## Finding the pressure at which MgO (rock salt) reaches a target minimum direct gap

Calculations with PBE in Elk are used to locate the pressure at which MgO (rock salt) has a minimum direct gap of 4.81 eV, within 0.01 eV. The geometries had been optimized with PBEsol prior to the calculations reported here. Calculations are available only at 0, 1.5, 3 and 4.5 GPa.

The search starts at 0 GPa, where the result is 4.71 eV. A value that is too low at the extreme setting of the range leaves only one direction open. The search continued with 3 GPa and obtained 4.89 eV. A straight line through the previous two results crosses the target at about 1.7 GPa. Taking the nearest available setting, 1.5 GPa, yields 4.80 eV. The value falls within the tolerance, which ends the search after three runs.